Which of 9 crystals of four elements has an elastic constant C44 of 32 GPa, within 3 GPa? We calculate the elastic constant C44 with PBEsol in the unnamed code, one candidate at a time. We start from the volume per atom of each candidate, which earlier calculations have already provided:

| candidate | volume per atom (Å³) |
|---|---|
| Zr4PdPt3Ge4 (P-43m) | 19.13 |
| ZrHfGe2O8 (I-4) | 10.34 |
| GaAuSnS4 (I-4) | 22.89 |
| Ga2CuAgSe4 (I-4) | 22.86 |
| Na2TaNbO6 (R3) | 11.88 |
| Ba3ZrHf2O9 (P4/mmm) | 14.45 |
| ZnCd5Te4Se2 (P3m1) | 31.04 |
| Li2WSiO6 (P4/m) | 9.46 |
| Al4SbAsP2 (R3m) | 23.04 |

Among crystals of four elements, earlier results suggest that the elastic constant C44 is mostly lower when the volume per atom is larger. The search makes use of this trend.

1. First, we calculate Li2WSiO6. The result is 114 GPa.
2. That is too high. Moving to a larger volume per atom, we take Al4SbAsP2, whose volume per atom is 23.04 Å³. Its result is 33 GPa.

Since this is close enough to 32 GPa, we have found the crystal and stop here after two runs.